Tuning the density of SiO2 (rutile) through the biaxial strain in the (001) plane

We determine, through calculations with LAK in VASP, the biaxial strain in the (001) plane at which the density of SiO2 (rutile) equals 4.134 g/cm³ within 0.007 g/cm³. Runs were possible at 0, +0.8, +1.6 and +2.4 % and at no other settings, which limits the question to these points.

A first calculation at 0 % gives 4.235 g/cm³. The value so far was too high. Because stretching a crystal usually lowers its density, the next run used +1.6 %, which gave 4.135 g/cm³. That is close enough to the target of 4.134 g/cm³, and the search is complete after two runs.